We have 11 crystals of space group Fm-3m. We want one whose mean nearest-neighbour distance is 2.2305 Å, give or take 0.0300 Å. Candidates are calculated one by one with PET-MAD-S 1.6 in UPET 0.3.1.

We start from the mean atomic mass, which is known for all candidates:

\begin{tabular}{lr}
\hline
candidate & mean atomic mass (u) \\
\hline
Ag2SeBr6 & 86 \\
Rb2PdF6 & 43 \\
Li3Hg & 55 \\
TaMo3 & 117 \\
ZrTiGe2O6 & 38 \\
Ba2YNbO6 & 55 \\
Cs2SeBrF6 & 54 \\
Ge3Sn & 84 \\
Cs2SBrF6 & 49 \\
K2TlWF6 & 58 \\
Cs2TeBrF6 & 59 \\
\hline
\end{tabular}

We use a rule from earlier results for crystals of space group Fm-3m. A higher mean atomic mass usually comes with a larger mean nearest-neighbour distance. This guides the choice.

1. Start with Cs2TeBrF6. The calculated mean nearest-neighbour distance is 2.4176 Å.
2. The result is above the target. We move to Rb2PdF6, with a lower mean atomic mass of 43 u. Its result is 2.1637 Å.
3. The last two results, joined by a straight line, point to a mean atomic mass of roughly 47 u. Next: Cs2SBrF6 (49 u), result 2.2043 Å.

So this crystal is the one sought. We stop here.